Selecting one of the crystals that contain manganese by its minimum optical phonon frequency

The problem is to find which of 13 crystals that contain manganese has a minimum optical phonon frequency of 52.2 cm⁻¹, within 8.0 cm⁻¹. The minimum optical phonon frequency is calculated with PBEsol in Quantum ESPRESSO 7.5, for one candidate at a time.

For each candidate, the volume per atom has already been calculated. The table gives these values.

| candidate | structure | volume per atom (Å³) |
|---|---|---|
| MnAl3 | Cu3Au type | 13.9 |
| Mn2CoNi | P4/mmm | 11.5 |
| MnPtSb | half-Heusler | 19.3 |
| MnFeTe2 | P-3m1 | 18.9 |
| MnCdSe2 | R3m | 26.3 |
| MnZn3 | Cu3Au type | 12.9 |
| Mn2TeSe | P-4m2 | 27.3 |
| MnB2 | P6/mmm | 7.3 |
| MnRh2Ge | Heusler | 13.5 |
| MnNi3 | Cu3Au type | 10.8 |
| MnFe3 | Cmmm | 10.8 |
| MnNi2Sb | Heusler | 13.3 |
| MnAlCoSi | F-43m | 10.9 |

Since earlier results for crystals that contain manganese show that a larger volume per atom mostly accompanies a lower minimum optical phonon frequency, we let the volume per atom guide the choice.

For MnFe3, the first candidate, the minimum optical phonon frequency is found to be 109.2 cm⁻¹. As the result is too high, we proceed to MnRh2Ge, whose volume per atom of 13.5 Å³ is larger. The calculation gives 165.8 cm⁻¹. Contrary to the guide, the value for MnRh2Ge departs from the target. The volume per atom does not account for everything, and the search is continued. As the result is too high, we proceed to MnPtSb, whose volume per atom of 19.3 Å³ is larger. The calculation gives 170.1 cm⁻¹. The result for MnPtSb does not follow the expected tendency, moving away from the target. We conclude that the volume per atom is not all that counts and carry on. Since the value is too high, the next candidate should have a larger volume per atom. We choose Mn2TeSe (27.3 Å³), which gives 51.0 cm⁻¹. This meets the requirement, and the search is complete after four runs.